# Share of Na replaced by Li required for a chosen mean nearest-neighbour distance in Na4AgBr2Cl3 (Immm)

Using SIESTA 5.4.2 at the PBEsol level, we searched for the share of Na replaced by Li giving Na4AgBr2Cl3 (Immm) a mean nearest-neighbour distance of 2.7909 Å, within 0.0090 Å. We can carry out calculations at 0, 25, 50, 75 and 100 %, and at no other settings.

Starting at 25 %, we obtain 2.7585 Å.

The value lies below the target, so a second point at 50 % was calculated to fix the direction. It gives 2.6979 Å.

Linearly, the target should lie near 12 %. The closest setting available is 0 %, and it gives 2.7967 Å.

This is close enough to 2.7909 Å, and the search ends after three runs.